The target for ZrO2 (P4_2/nmc) is a minimum direct gap of 5.92 eV, within 0.01 eV. The setting to find is the strain along [110] under uniaxial stress, and HSE06@PBE calculations in GPAW 26.7.0 are used for it. All structures had been relaxed with PBEsol before these calculations. The choice is limited to 0, +1, +2 and +3 %. Settings in between can't be run.

Run one is at 0 % and yields 6.19 eV.

We started at the end of the range, and the result came out too high. That leaves settings on one side only. Next is +2 %, which gives 6.02 eV.

The linear estimate from the last two runs is about +3.2 %. The closest available setting is +3 %, and it gives 5.92 eV.

That is within the tolerance, so the search stops here.